Which of 9 crystals of space group Cm has a minimum direct gap of 1.021 eV, within 0.060 eV? The minimum direct gap is calculated for one candidate at a time with PBEsol in VASP 6.6.1. The following values of formation energy come from earlier calculations on the candidates.

```
candidate    formation energy (eV/atom)
Ga6As5P                          −0.327
ScGa2N3                          −0.944
Pb2Bi2Te5                        −0.223
Li2HgSiTe3S                      −0.528
YGaN2                            −1.008
Be3Cd4Te6Se                      −0.356
Zn5SeS4                          −0.780
Mg3PbTe2Se2                      −0.801
Cs6ZnSnTe6                       −0.846
```

Earlier results for crystals of space group Cm show that those with a higher formation energy mostly have a smaller minimum direct gap. This guides the choice of the next candidate.

First, Zn5SeS4 is calculated. Its minimum direct gap is 1.809 eV. That is too high, so a crystal with a higher formation energy comes next: Be3Cd4Te6Se, whose formation energy is −0.356 eV/atom. It gives 1.223 eV. Since the value is too high, the search turns to a higher formation energy, choosing Pb2Bi2Te5 (−0.223 eV/atom). It gives 0.208 eV. On a straight line through the two latest results, the target corresponds to a formation energy near −0.330 eV/atom. Next is Ga6As5P, the closest of those left at −0.327 eV/atom. It gives 0.637 eV. The search ended without a match. Judging by the results so far and the rule that guided the search, the wanted crystal should have a formation energy between −0.356 eV/atom and −0.327 eV/atom, but none of the untried candidates falls in that range. The closest result was that of Be3Cd4Te6Se, at 1.223 eV.